From 10 crystals that contain sodium, a crystal with a transverse speed of sound of 2.629 km/s, within 0.070 km/s, was sought. Each candidate was calculated individually with LDA in SIESTA.

Earlier calculations had given the mean nearest-neighbour distance of every candidate. These values are collected in the following table.

```
candidate    structure  mean nearest-neighbour distance (Å)
NaLiSe          P4/nmm                                2.690
Na2SbPN4           I-4                                1.884
NaCuSe          P4/nmm                                2.635
NaCaP            P-62m                                2.848
NaAu2      cubic Laves                                2.901
Ba2NaBrO6        Fm-3m                                2.064
NaLi5As2          P3m1                                2.560
Na4H3Cl          Pm-3m                                2.535
CsNa2Sb        Heusler                                3.400
NaAuSe        P6_3/mmc                                2.762
```

For crystals that contain sodium, previous results indicated that a larger mean nearest-neighbour distance was mostly accompanied by a lower transverse speed of sound. This trend was used to choose the next candidate.

Starting with Na4H3Cl, we obtained 3.444 km/s.

As the last result was too high, the search moved to a larger mean nearest-neighbour distance and took NaAu2 (2.901 Å), giving 1.724 km/s.

Fitting a straight line to the last two points gave a mean nearest-neighbour distance of roughly 2.708 Å for the target. The candidate nearest to this, NaLiSe (2.690 Å), gave 2.656 km/s.

With this result, the crystal that was looked for had been found.